Calculations with r2SCAN in VASP determine the pressure at which the lattice parameter c of CO2 (P6_222) comes to 4.597 Å, within 0.002 Å. Settings other than 0, 3, 6, 9 and 12 GPa are not available.

A first run at 3 GPa yields 4.624 Å. The value so far is too high. Since pressure usually shortens the lattice parameters, the next setting is 9 GPa, which gives 4.605 Å.

The last two runs, joined by a straight line, reach the target at about 11.5 GPa. The run at 12 GPa, the nearest setting, yields 4.597 Å. The result is within the tolerance, so the search stops here, after three runs.